The question is which of 11 zinc-doped crystals that contain nitrogen has a substitution energy of 2.99 eV, within 0.10 eV. The substitution energy is calculated with PBE in VASP, one candidate at a time. Here are the changes in volume per atom of the candidates, taken from calculations done before:

```
candidate	crystal structure	defect	change in volume (%)
ScGaInN3	P3m1	Zn-doped, cell of 24 atoms	0.4
Al3GaIn2N6	P3m1	Zn-doped, cell of 48 atoms	-0.1
Ga3InN4	P-43m	Zn-doped, cell of 32 atoms	-1.8
InAlN2	Cm	Zn-doped, cell of 36 atoms	0.9
AlCuSi2N4	I-4	Zn-doped, cell of 32 atoms	1.2
Nb3Ga3N8	Pm	Zn-doped, cell of 28 atoms	0.0
AlGa2PN2	Cm	Zn-doped, cell of 24 atoms	-0.7
Al3GaInN5	R3m	Zn-doped, cell of 40 atoms	-1.7
ScInN2	P-3m1	Zn-doped, cell of 36 atoms	-0.9
Sc3InN4	Pmmm	Zn-doped, cell of 32 atoms	-1.2
In2PN	P3m1	Zn-doped, cell of 36 atoms	-1.6
```

Looking at earlier results for zinc-doped crystals that contain nitrogen, the ones with a larger change in volume per atom mostly show a higher substitution energy, so the change in volume per atom serves as a guide in the choice.

Starting with Zn-doped Al3GaInN5, the result is 0.19 eV.

To bring the value up, the next candidate needs a larger change in volume per atom. That is Zn-doped ScGaInN3, with 0.4 %, which gives 2.08 eV.

The result is below the target, so I moved to a crystal with a larger change in volume per atom, namely Zn-doped AlCuSi2N4 (1.2 %). That gives 2.97 eV.

So this crystal is the one, found after three runs.